## Screening crystals of space group Fm-3m that contain oxygen for a target band gap

This entry follows a search through 14 crystals of space group Fm-3m that contain oxygen for a band gap of 3.707 eV, within 0.200 eV. Each candidate is calculated in turn with r2SCAN, using GPAW 26.7.0.

The formation energy of every candidate is already known from earlier calculations:

| candidate | formation energy (eV/atom) |
|---|---|
| Ba2WMoO6 | -2.64 |
| HfTiPb2O6 | -2.61 |
| BaZr2PbO6 | -3.13 |
| CsLaTa2O6 | -2.85 |
| BaSrZr2O6 | -3.57 |
| Ba3WO6 | -2.81 |
| Ba2NbInO6 | -2.90 |
| Ba2ZrSnO6 | -3.05 |
| LaTaPb2O6 | -2.36 |
| TiTaPb2O6 | -2.40 |
| Ba2ZrHfO6 | -3.62 |
| RbLaV2O6 | -2.77 |
| Ba2VInO6 | -2.66 |
| SrTi2SnO6 | -2.88 |

Earlier results for crystals of space group Fm-3m that contain oxygen show that those with a higher formation energy mostly have a smaller band gap. This helps decide which candidate to try next. We start with CsLaTa2O6, which gives 0.000 eV. That is too low, so next comes a crystal with a lower formation energy: Ba2ZrHfO6, at -3.62 eV/atom. It gives 3.897 eV. So this is the crystal we were looking for.